## A crystal with a chosen mean nearest-neighbour distance, picked from crystals that contain fluorine

Question: which of 13 crystals that contain fluorine has a mean nearest-neighbour distance of 2.27 Å, within 0.03 Å? The mean nearest-neighbour distance is calculated with SevenNet-l3i5 in SevenNet, one candidate at a time.

The table lists the mean atomic mass of all candidates, known beforehand.

```
candidate	structure	mean atomic mass (u)
AlInCu2F8	Immm	35.1
LaOF	R-3m	58.0
LuTeF	R-3m	107.2
KZnCO3F	P-6m2	26.2
KNa2AlF6	Fm-3m	22.6
Sc2Pb3O5F2	I4/mmm	69.1
BaSnF4	R-3m	55.3
CaLiAlF6	P-31m	20.9
In2PF	P4/nmm	69.9
Ba2CuO2F	R-3m	64.9
AlTlF4	P4/mmm	51.2
CdSiH3F3	Pmmm	25.1
Tl3IrF6	Fm-3m	91.9
```

The choice follows a trend seen in earlier results for crystals that contain fluorine. There, a higher mean atomic mass mostly means a larger mean nearest-neighbour distance. The first candidate is In2PF. Its mean nearest-neighbour distance is 2.57 Å. Too high. Next is a crystal with a lower mean atomic mass, AlInCu2F8 at 35.1 u. Result: 1.95 Å. A linear estimate from the last two results gives a mean atomic mass of about 53.1 u. The nearest candidate left is AlTlF4 (51.2 u). Result: 2.01 Å. Below the target. A higher mean atomic mass is needed, so Sc2Pb3O5F2 comes next, with 69.1 u. Its result is 2.25 Å. That matches 2.27 Å. Search done after four runs.